In this exercise, we search 15 crystals of space group R3m for one with an effective electron mass of 0.621 mₑ, to within 0.060 mₑ. Each candidate is calculated separately with PBEsol in VASP 6.6.1. The following table shows the minimum direct gap for all candidates, known from earlier calculations.

\begin{tabular}{lr}
\hline
candidate & minimum direct gap (eV) \\
\hline
Al4SbAs3 & 0.673 \\
Ti2NiPtSn2 & 1.007 \\
Mg4Zn3O7 & 2.293 \\
Zn2Be3Cd2S7 & 1.734 \\
YScGa2N4 & 1.042 \\
AlInP2 & 1.544 \\
NaAsNF & 2.130 \\
NaYBr2Cl2 & 3.777 \\
MgAlGa3CdS8 & 1.550 \\
ScTlSeS & 1.197 \\
Ga6InN7 & 0.698 \\
LaN3O6 & 2.276 \\
Al4Sb3As & 0.385 \\
Zn4HgSeS4 & 0.874 \\
Al2Ga3As2P3 & 1.221 \\
\hline
\end{tabular}

For crystals of space group R3m, a larger minimum direct gap mostly goes with a larger effective electron mass, according to earlier results. This helps us decide which candidate to try.

We start with Ga6InN7. Its effective electron mass is 0.126 mₑ.

That is too low, so the next candidate should have a larger minimum direct gap: Al2Ga3As2P3, with 1.221 eV. It gives 0.347 mₑ.

The last two results, joined by a straight line, point to a minimum direct gap of about 1.869 eV. Among those left, Zn2Be3Cd2S7 is closest at 1.734 eV. It gives 0.261 mₑ.

The result for Zn2Be3Cd2S7 is further off, although the rule of thumb said otherwise. This shows that the minimum direct gap does not tell the whole story. We go on. Since we are below the target, we move to a larger minimum direct gap and try NaAsNF, with a minimum direct gap of 2.130 eV. This gives 0.586 mₑ.

That is close enough to the target of 0.621 mₑ, so the search ends with this crystal after four runs.